Using PET-MAD-S 1.6 in UPET, we calculate the lattice parameter a of 10 crystals with the zinc-blende structure one at a time until one lies within 0.1000 Å of 5.9698 Å. The mean atomic mass of every candidate is already known and is listed below.

| candidate | mean atomic mass (u) |
|---|---|
| WC | 97.93 |
| SiSn | 73.40 |
| MgO | 20.15 |
| HgS | 116.33 |
| InTe | 121.21 |
| TaN | 97.48 |
| TcN | 55.50 |
| CsCl | 84.18 |
| AlN | 20.49 |
| PbTe | 167.40 |

Among crystals with the zinc-blende structure, a higher mean atomic mass has mostly gone with a larger lattice parameter a in earlier results. The search uses this to choose candidates.

The search begins with InTe, which gives 6.9195 Å.

This is too high, so the next candidate has a lower mean atomic mass: TaN, with 97.48 u. It gives 4.7290 Å.

Drawing a straight line through the last two results gives a mean atomic mass of about 110.92 u for the target. Next, then, is HgS (116.33 u), with 5.9365 Å.

The result matches the target of 5.9698 Å, so this is the crystal sought. The search ends after three runs.